I look among 10 crystals that contain cobalt for one with a mean nearest-neighbour distance of 2.431 Å within 0.010 Å, calculating each candidate in turn with PET-OMat-S in UPET. Below, the candidates are listed with their known mean atomic mass.

```
candidate         structure  mean atomic mass (u)
LiCo2Ge             Heusler                    49
In2CoNiBi2              R3m                   128
TaCoNiSi2             I-4m2                    71
Co2Pd                 P-3m1                    75
CoNi2B3                Amm2                    35
Ti2Ta2Co5Ni            P4mm                    81
ZrCoAs         half-Heusler                    75
Ti3CoPt2Si2Ge          Amm2                    80
Al6CoAu               P-6m2                    52
Ti6Co2NiW3             Cmmm                    85
```

My choice was guided by earlier results for crystals that contain cobalt. In these, a higher mean atomic mass mostly comes with a larger mean nearest-neighbour distance.

The first candidate is Al6CoAu, with a mean nearest-neighbour distance of 2.485 Å.

Too high, so next comes LiCo2Ge with a lower mean atomic mass of 49 u, giving 2.428 Å.

This crystal meets the target of 2.431 Å, which ends the search.